## Matching a target elastic constant C33 within crystals of space group P3m1

Among 12 crystals of space group P3m1, I look for one whose elastic constant C33 is 101.68 GPa within 6.00 GPa. Each candidate gets its own SevenNet-0 calculation in SevenNet 0.13.0. The table gives the mean nearest-neighbour distance of each candidate, taken from earlier calculations.

| candidate | mean nearest-neighbour distance (Å) |
|---|---|
| BeNiO2 | 1.72 |
| AlGa3In2P6 | 2.42 |
| ScInO3 | 2.14 |
| ZnHg2S3 | 2.47 |
| MgMn5Se3S3 | 2.48 |
| ZnBeS2 | 2.18 |
| Al2Ga3InSb6 | 2.71 |
| AlAuTe2 | 2.66 |
| CrFe8W3 | 2.43 |
| Ti2Cu3Ag | 2.64 |
| NiCuSn | 2.54 |
| KAlTe2 | 2.77 |

The choice follows what earlier results show for crystals of space group P3m1, namely that the elastic constant C33 tends to fall as the mean nearest-neighbour distance rises.

First I calculate AlAuTe2 and get 71.80 GPa. Too low, so I move to a smaller mean nearest-neighbour distance and pick NiCuSn (2.54 Å). The result is 197.78 GPa. A linear estimate from the last two results gives a mean nearest-neighbour distance of roughly 2.63 Å. The closest remaining candidate is Ti2Cu3Ag (2.64 Å), which yields 131.17 GPa. I did not find a suitable crystal. Based on the results and the guiding rule, the target of 101.68 GPa calls for a mean nearest-neighbour distance between 2.64 Å and 2.66 Å, and the candidates not yet computed all lie outside that range. Over three runs, the closest result was for Ti2Cu3Ag, with 131.17 GPa.